Dependence of the c-axis lattice thermal conductivity at 300 K of CdS (wurtzite) on pressure

The pressure at which the c-axis lattice thermal conductivity at 300 K of CdS (wurtzite) reaches 7.89 W/(m K), within 0.50 W/(m K), is sought by calculations with PBEsol in VASP. Runs are restricted to 0, 2, 4 and 6 GPa.

The initial calculation is performed at 0 GPa and yields 14.45 W/(m K). The first run was made at one end of the available settings, and its value was too high. Only settings on one side remain, so 4 GPa was run next. It gave 7.88 W/(m K).

This lies within the tolerance of the target, and the search is stopped here. For exactly 7.89 W/(m K), interpolation between the runs indicates a setting of about 3.99 GPa.